Search for the share of Bi replaced by As that brings the lattice parameter a of AlGaBi2 (P-4m2) to 4.383 Å, within 0.020 Å. The values are calculated with PBEsol in SIESTA 5.4.2. Only the following settings are available: 0, 25, 50, 75 and 100 %.

First run: 50 %, giving 4.273 Å. This is too low. One run does not show the direction. A second run at 25 % gives 4.387 Å. This lies within the tolerance. The search ends.